The task is to find, among 9 crystals that contain selenium, a crystal whose band gap is 0.645 eV to within 0.020 eV. Each candidate is calculated in turn with evGW0@PBEsol, using VASP. All calculations start from structures that were relaxed with r2SCAN+rVV10 in a previous step. For each candidate we already know the mean atomic mass, as listed below.

| candidate | structure | mean atomic mass (u) |
|---|---|---|
| Mo2Te2SeS | P3m1 | 93 |
| Pb2TeSe | Pmn2_1 | 155 |
| Ge5Sn3Se8 | Cm | 84 |
| Se2C | Pa-3 | 57 |
| Ge2TeSe | Pmn2_1 | 88 |
| MoSe2 | P6_3/mmc | 85 |
| W2Te2SeS | P3m1 | 122 |
| Sn2TeSe | Pmn2_1 | 111 |
| GeSe | Pnma | 76 |

Earlier results for crystals that contain selenium show that those with a higher mean atomic mass mostly have a smaller band gap, and we use this to guide the choice of candidates.

The calculation for MoSe2, our first candidate, yields 1.188 eV.

Because the value is above the target, we look for a higher mean atomic mass and take Mo2Te2SeS (93 u). Its result is 0.677 eV.

The result lies above the target. Following the rule of thumb, we pick a crystal whose mean atomic mass is higher, namely Sn2TeSe (111 u), and obtain 0.658 eV.

With this result the search is over, because this crystal is the one being sought.